At which strain along [0001] under uniaxial stress does the density of Lu2O3 (P-3m1) come to 10.381 g/cm³, within 0.006 g/cm³? This is determined here with PBE calculations carried out in VASP. For this question, the available settings are -0.8, 0, +0.8 and +1.6 %. Runs at any setting in between cannot be made.

The first calculation, at 0 %, gives 10.421 g/cm³. Stretching a crystal usually lowers its density, as is known from physics. With the current value too high, this fixes the side on which the next setting lies, and +0.8 % was therefore run. Its result was 10.378 g/cm³. The value now agrees with the target of 10.381 g/cm³ within the tolerance, and the search is complete after two runs. Between the runs, an interpolation places the exact value of 10.381 g/cm³ at about +0.744 %.